The question: which of 9 crystals of three elements has an effective hole mass of 0.143 mₑ, within 0.020 mₑ? The effective hole mass is calculated with optB88-vdW in CP2K 2026.2, one candidate at a time. Before these calculations, all structures had been relaxed with r2SCAN.

Previous calculations already give one property for each candidate. That property is the minimum direct gap. The table shows it.

```
candidate	structure	minimum direct gap (eV)
AlGa4N5	R3m	2.05
Si7SnC8	Cm	1.89
TiSiC2	P6_3mc	1.07
SrCu2O2	I4_1/amd	1.91
Al5GaSb6	Cm	0.90
AlGa4P5	R3m	1.71
Cu4I3Cl	P-43m	0.97
AlGa4As5	R3m	0.54
ZnCd4Te5	R3m	0.64
```

Among crystals of three elements, a larger minimum direct gap mostly goes with a larger effective hole mass. Earlier results show this. It guides which candidate to try next.

Starting with AlGa4As5, we obtain 0.095 mₑ. Too low. The next choice is ZnCd4Te5, whose minimum direct gap is larger, at 0.64 eV. Its result is 0.150 mₑ. This is the crystal we were looking for. Its result matches the target, 0.143 mₑ.